r2SCAN calculations with VASP locate the share of S replaced by Te giving Cd2SeS (P3m1) a lattice parameter a of 4.348 Å (tolerance 0.010 Å). Calculations are available only at 0, 25, 50, 75 and 100 %.

The run at 50 % returns 4.371 Å. Since the result is too high and a single run fixes no direction, 25 % is tried next and gives 4.311 Å. The neighbouring settings 25 % and 50 % bracket the target of 4.348 Å, but neither result is within tolerance. The closest is 50 %, with 4.371 Å. Linear interpolation between the two reaches the target at about 40 %.